Screening crystals that contain sodium for a specified effective electron mass

The effective electron mass of 10 crystals that contain sodium is calculated one candidate at a time, with GLLB-SC in GPAW 26.7.0, until one reaches 0.15 mₑ within 0.01 mₑ. The crystal structures had been relaxed with PBEsol before these calculations.

The minimum direct gap of each candidate, known from earlier calculations, is listed below.

```
candidate,structure,minimum direct gap (eV)
Cs2NaInCl6,Fm-3m,5.94
Na2SiO3,Cmc2_1,8.22
Na2Se,antifluorite,4.82
Cs2NaYCl6,Fm-3m,8.76
NaCNO,R3m,8.36
Na2S,antifluorite,5.70
NaSi,C2/c,2.59
NaAlTe2,I4/mcm,2.70
Na3Sb,P6_3/mmc,1.94
NaBiO3,R-3,3.26
```

Among crystals that contain sodium, those with a larger minimum direct gap have mostly had a larger effective electron mass in earlier results, and the search uses this.

1. The search starts with Cs2NaYCl6, which gives 1.32 mₑ.
2. The value lies above the target, so Na3Sb is chosen for its smaller minimum direct gap, 1.94 eV. It yields 0.15 mₑ.

This meets the target within the tolerance, so the search ends here with this crystal.